Finding the biaxial strain in the (010) plane that gives WSb2O6 (Aea2) a set minimum direct gap

The question is which biaxial strain in the (010) plane brings the minimum direct gap of WSb2O6 (Aea2) to 1.25 eV, within 0.03 eV. Each run uses PBEsol in CP2K. Runs can be made at -2, -1, 0, +1 and +2 % and at no other settings.

A first calculation at 0 % yields 1.16 eV. That is too low, and one run does not show which way to go. A second run at +1 % gives 1.26 eV. That is close enough to 1.25 eV, within tolerance, so no further run is made.